**Finding a wanted mean nearest-neighbour distance among crystals of space group R-3m**

Using PBEsol in Quantum ESPRESSO 7.5, the mean nearest-neighbour distance is calculated for candidates from a set of 10 crystals of space group R-3m, one after another, until one reaches 1.98 Å within 0.02 Å.

Before the search, the mean atomic mass of all candidates is known. The values are given below.

| candidate | mean atomic mass (u) |
|---|---|
| Y2CF | 52.21 |
| Al2CdSO3 | 35.20 |
| SrCN2 | 31.91 |
| Zr2SeC | 68.36 |
| Mo2N | 68.64 |
| Ta3WC4 | 96.84 |
| CaHfN2 | 61.65 |
| AlAgS2 | 49.74 |
| Zr2VB6 | 33.14 |
| ZrGeO4 | 37.98 |

In earlier results for crystals of space group R-3m, those with a higher mean atomic mass mostly had a larger mean nearest-neighbour distance. The search relies on this trend when choosing candidates. Starting with CaHfN2, the search obtains a mean nearest-neighbour distance of 2.29 Å. Since the result is above the target, a crystal with a lower mean atomic mass is chosen next. This is ZrGeO4, whose mean atomic mass is 37.98 u, and its result is 2.12 Å. The value exceeds the target. The next choice is SrCN2, which has a lower mean atomic mass of 31.91 u, and the calculation gives 1.58 Å. A straight line fitted to the previous two results reaches the target at a mean atomic mass of about 36.41 u. Of those not yet calculated, Al2CdSO3 (35.20 u) comes nearest and yields 2.06 Å. This is too high, so the next candidate should have a lower mean atomic mass: Zr2VB6, with 33.14 u. It gives 1.99 Å. This is close enough to the target of 1.98 Å, and the search among the crystals ends here.